This search concerns NaNO3 (R-3c): which pressure gives a mean nearest-neighbour distance of 1.4882 Å, within 0.0020 Å? Each run is a PET-OMat-S calculation in UPET. We can only run the calculations at 0, 2, 4, 6 and 8 GPa.

Run one is at 0 GPa. It gives 1.5027 Å.

The value so far is too high. Since pressure usually brings the atoms closer together, we move to 2 GPa, which gives 1.4885 Å. This is within the tolerance, so the search ends here.